The task is to find the pressure at which the minimum direct gap of SeS2 (C2) reaches 1.19 eV, within 0.03 eV. This is determined by calculations with PBE+D3(BJ) in GPAW 26.7.0. Settings other than 0, 1, 2 and 4 GPa cannot be run.

The first run, at 0 GPa, gives 1.56 eV. The first run used a setting at one end of the range, and its result was too high. Only settings on one side of it remain, so 2 GPa is run next. It gives 1.21 eV. This is within the tolerance, and the search ends.